Biaxial strain in the (100) plane needed for the target volume per atom of YNbSi2O8 (I-4)

We look for the biaxial strain in the (100) plane at which YNbSi2O8 (I-4) has a volume per atom of 10.02 Å³, within 0.02 Å³. All runs use PBEsol in VASP 6.6.1. The available settings are limited to -0.75, 0, +0.75 and +1.5 %.

The first run, at 0 %, gives 9.90 Å³.

So far the result is too low, and stretching a crystal usually gives it more volume. The search therefore moves to +0.75 %, giving 9.98 Å³.

The step helped but fell short, so we go further, to +1.5 %, which gives 10.07 Å³.

Outcome: no suitable setting. The results for the neighbours +0.75 % and +1.5 % enclose 10.02 Å³, both outside the tolerance. +0.75 % is closest, giving 9.98 Å³. The line through both results meets the target at roughly +1.08 %.